We look for the pressure that brings the volume per atom of Re (hcp) to 14.556 Å³, allowing a tolerance of 0.010 Å³. The calculations use EAM in LAMMPS. Since calculations could be done at 0, 2, 4, 6 and 8 GPa only, the question must be answered among these values.

The search opens with a run at 0 GPa, which gives 14.709 Å³. 4 GPa is the next choice: the value is too high, and pressure lowers the volume per atom. It yields 14.558 Å³. This lies within the tolerance, so 14.556 Å³ counts as reached after two runs in total.